The task was to find the pressure that brought the density of Cu5Ir (R-3m) to 10.98 g/cm³, within 0.02 g/cm³. Calculations were done with PBEsol in VASP 6.6.1. Only the settings 0, 1.5, 3 and 6 GPa were accessible to the calculations.

A first run at 3 GPa gave 11.18 g/cm³. The value was too high. Since pressure raises the density, the next run used 1.5 GPa, which gave 11.08 g/cm³.

Following a straight line through the previous two runs to about 0.0 GPa, we ran at the nearest setting, 0 GPa, and obtained 10.98 g/cm³. This met the target of 10.98 g/cm³ within the tolerance after three runs in total.